What biaxial strain in the (001) plane brings the volume per atom of Hf3TiS8 (P2/m) to 21.2 Å³, within 0.1 Å³? This was settled by calculations with PBE+D3(BJ), using VASP. Runs can only be carried out at the following settings: -0.75, 0, +0.75 and +1.5 %.

The first run, at +0.75 %, gave 20.9 Å³.

It is known that stretching a crystal usually gives it more volume. With the current value too low, the search was therefore moved to +1.5 %, where 21.2 Å³ was found.

This lies within the tolerance, and the search was stopped after two runs.